Identifying, among crystals of space group Cm that contain phosphorus, a crystal with the required band gap

There are 13 crystals of space group Cm that contain phosphorus to choose from, and the aim is a band gap of 0.57 eV, within 0.05 eV. Each candidate's band gap is computed separately at the PBEsol level in GPAW 26.7.0. The geometries used here are those obtained from an earlier relaxation with PBE.

The candidates, together with their mean atomic mass, already known, are set out below.

| candidate | mean atomic mass (u) |
|---|---|
| AlGaIn4AsP5 | 65 |
| Ga4Sb4As3P5 | 72 |
| Al2Ga3InP6 | 47 |
| Nb4AsP3 | 67 |
| Ga8As7P | 70 |
| Ga4AsP3 | 56 |
| AlIn4As4P | 82 |
| Ga4B3P7 | 38 |
| AlGaIn4As5P | 80 |
| Ga4SbAs4P | 73 |
| Al3In3Bi3As2P | 103 |
| Ga3In3Sb4P2 | 92 |
| Al2Ga4As3P3 | 54 |

Earlier results for crystals of space group Cm that contain phosphorus show that those with a higher mean atomic mass mostly have a smaller band gap, and this guides the choice of candidate. We begin with AlIn4As4P, which gives 0.00 eV. This is too low, so a crystal with a lower mean atomic mass is taken next: Ga4AsP3, whose mean atomic mass is 56 u. It gives 1.13 eV. The two most recent results, taken as lying on a straight line, indicate a mean atomic mass of approximately 69 u. Ga8As7P, with 70 u, is closest to this and yields 0.30 eV. A straight line through the last two results puts the target at a mean atomic mass of about 65 u. Of the remaining candidates, AlGaIn4AsP5 comes nearest (65 u), and it gives 0.55 eV. This crystal therefore meets the requirement, and the search is complete.